We look for the thickness of a film with (111) faces at which Ni3Si (Cu3Au type) has a density of states near the Fermi level of 1.144 states/eV per atom, within 0.009 states/eV per atom, and run PBE calculations in FLEUR to find it. We take the structures from an earlier relaxation with PBEsol. We pick the answer from 4, 6, 8 and 10 Å, because those are the only settings we can run.

Our first run uses 6 Å and returns 1.030 states/eV per atom. Since the value is too low and one point gives no direction, we add a run at 8 Å, which yields 1.017 states/eV per atom. The last step moves the result in the wrong direction. We turn back to 4 Å and get 1.139 states/eV per atom. This meets the target of 1.144 states/eV per atom within the tolerance, which ends the search after three runs.